We look for the strain along [0001] under uniaxial stress at which the density of GdAlGa2O6 (R3) reaches 6.565 g/cm³, within 0.006 g/cm³, and answer this with MACE-MPA-0 calculations in MACE 0.3.16. We restrict the search to -1.5, -0.75, 0, +0.75 and +1.5 %, since the setup allows runs at these settings only.

Our first run uses 0 % and returns 6.535 g/cm³. The current value is too low, and stretching a crystal usually lowers its density. The next run therefore uses -1.5 % and returns 6.595 g/cm³. By a linear estimate, the target lies at about -0.75 %. The run at -0.75 %, the nearest available setting, gives 6.565 g/cm³. The value is close enough to 6.565 g/cm³, so no further runs follow.

For reference, the table below gives each run described so far, in the order of execution.

| strain (%) | density (g/cm³) |
|---|---|
| 0 | 6.535 |
| -1.5 | 6.595 |
| -0.75 | 6.565 |